At which biaxial strain in the (0001) plane does the density of In2CS (R3m) hit 5.22 g/cm³, within 0.02 g/cm³? We find out by running PET-OMat-S calculations in UPET. Keep in mind that the calculations can only be done at -2, -1, 0, +1 and +2 %.

We start at 0 % and get 5.29 g/cm³. So far the result is too high. We know that stretching a crystal usually lowers its density, so that points to +1 % as the next setting. It gives 5.22 g/cm³. Good enough: it is inside the tolerance band around 5.22 g/cm³, so no further runs are needed.